Target: a density of states at the Fermi level of 0.302 states/eV per atom for Co2PdPtSi4 (Pm), within 0.004 states/eV per atom. Setting varied: strain along [010] under uniaxial stress. Method: optB88-vdW in CP2K 2026.2. Keep in mind that the geometries come from an earlier relaxation with PBE. Only the settings -3, -2, -1 and 0 % can be used here, so any value in between has to be judged from these runs.

We start at 0 %. This gives 0.218 states/eV per atom. We began at the edge of the range of settings, and the value fell short. The search can only continue on the remaining side, and the next candidate is -1 %, giving 0.260 states/eV per atom. Fitting a straight line to the last two runs gives about -2.0 %. The nearest available setting, -2 %, yields 0.290 states/eV per atom. The direction was right, but the step was too short. The next run, further on at -3 %, gives 0.302 states/eV per atom. That meets the target: at -3 % the value is 0.302 states/eV per atom.